Question: at which strain along [110] under uniaxial stress does the mean nearest-neighbour distance of MnAlFe2 (Heusler) come to 2.416 Å, within 0.001 Å? I answer it with PBEsol calculations in VASP. My choice is limited to 0, +0.8, +1.6 and +2.4 %.

At 0 % the result is 2.425 Å. I started at one end of the available settings and the value was too high. Every remaining setting lies on one side. With +0.8 % the value is 2.422 Å. A linear estimate gives about +2.40 %. I take +2.4 %, the nearest setting, and get 2.416 Å. That is within the tolerance, so I stop here.